Among 8 crystals of space group Fm-3m, we seek one with a band gap of 6.256 eV, allowing a deviation of 0.300 eV. Each candidate is calculated separately with HSE06@PBE, using GPAW 26.7.0. The crystal structures used here had already been relaxed with r2SCAN before these calculations were run.

Each candidate's mean atomic mass was already known, and these values are collected below.

```
candidate   mean atomic mass (u)
Tl2SnF6                    71.27
Tl2TeI6                   144.20
Cs2SiF6                    45.32
Cs2SnF6                    55.39
Rb2AgSbBr6                 88.00
CaSiF6                     22.77
BiF3                       66.49
Cs2GeF6                    50.27
```

Since earlier results for crystals of space group Fm-3m show that those with a higher mean atomic mass mostly have a smaller band gap, the mean atomic mass served as a guide in choosing the next candidate. For Rb2AgSbBr6, the first crystal tried, the result is 1.564 eV. Being below the target, this calls for a lower mean atomic mass. The next candidate is therefore Cs2SiF6, whose mean atomic mass of 45.32 u leads to 9.412 eV. From a straight line through the previous two points, the target should correspond to a mean atomic mass of about 62.48 u. The candidate nearest to this is BiF3, with 66.49 u, which gives 6.088 eV. With this the search ended, since this crystal meets the target of 6.256 eV, after three runs in total.